Setting the minimum direct gap of InP (zinc blende) by variation of shear strain between [110] and [001]

The aim is to find the shear strain between [110] and [001] that brings the minimum direct gap of InP (zinc blende) to 0.999 eV, within a tolerance of 0.007 eV. The calculations are carried out with r2SCAN in VASP. Only the settings 0, +1.2, +2.4 and +3.6 % were available for the calculations.

A first calculation was made at 0 %. It gave 1.039 eV. Because the first run was made at the extreme setting and its result was too high, the search can proceed in one direction only. The run at +1.2 % followed and gave 0.996 eV. The target is thus met within the tolerance, and the search concludes.